This memo tracks a search: for ZrTi2SnS8 (single layer), what biaxial strain in its plane brings the film height to 3.165 Å within 0.010 Å? Each run uses PBEsol in VASP. The settings available for runs are 0, +1, +2 and +4 %, and only those.

We start at 0 % and get 3.266 Å. Run one was already at the end of the range, and the value was too high. That leaves one direction to go, so the next run used +2 %. Result: 3.161 Å. The search ends here, since this is within the tolerance. Total: two runs. For the record, an interpolation between runs puts exactly 3.165 Å at about +1.92 %.